The question here is what pressure brings the maximum zone-centre phonon frequency without LO shift of MgO (rock salt) to 427.7 cm⁻¹, to within 1.0 cm⁻¹. Calculations with PET-OMAD-S in UPET answer it. Calculations were possible at 0, 1.5, 3 and 6 GPa, and at no other settings.

First run at 0 GPa: 398.8 cm⁻¹.

First run: an extreme setting, and the value is too low. There is nothing further out in that direction, so the search moves the other way. 1.5 GPa gives 406.6 cm⁻¹.

Drawing a straight line through the last two results puts the target near 5.6 GPa. I ran the nearest setting, 6 GPa, and got 427.5 cm⁻¹.

This one is inside the tolerance, and the search ends with three runs.